Question: at which biaxial strain in the (010) plane does the mean nearest-neighbour distance of Co2CS (Pmn2_1) reach 1.966 Å, within 0.001 Å? I answer it with PBE calculations in GPAW. Runs are possible at -1.5, -1, -0.5 and 0 % only, so I have to work with those points.

The first setting I try is 0 %. Result: 1.969 Å. Stretching a crystal usually moves its atoms apart. With the current value too high, that points me to -0.5 %, and the run there gives 1.966 Å. -0.5 % meets the target: 1.966 Å, after two runs.